Using VASP 6.6.1 with rev-vdW-DF2, we calculate the band gap of one candidate at a time until one of the 11 crystals that contain zirconium comes within 0.10 eV of 3.51 eV. The structures used here had already been relaxed with another method, PBE+D3(BJ). For every candidate we already know the mean atomic mass, as the following table shows.

\begin{tabular}{lrr}
\hline
candidate & structure & mean atomic mass (u) \\
\hline
ZrHfSnS6 & P3m1 & 64.5 \\
ZrHf2NbS8 & P-3m1 & 66.5 \\
ZrS2 & CdI2 type & 51.8 \\
ZrTeSe & P3m1 & 99.3 \\
ZrHfCl8 & P2 & 55.3 \\
ZrSeS & P3m1 & 67.4 \\
Zr2Sn3Se5S5 & P3m1 & 72.9 \\
Zr2TeSe2S & P3m1 & 83.3 \\
ZrPtSe2S2 & P2/m & 84.7 \\
ZrSnS4 & P2/m & 56.4 \\
ZrCl4 & P2/c & 46.6 \\
\hline
\end{tabular}

Among crystals that contain zirconium, a higher mean atomic mass has mostly gone with a smaller band gap in earlier results. This tells us where to look first. We begin with ZrSeS, which gives 0.38 eV. The result is below the target, so the next candidate should have a lower mean atomic mass. We take ZrCl4, whose mean atomic mass is 46.6 u, and get 3.53 eV. That is within the tolerance, so this crystal is the one we wanted.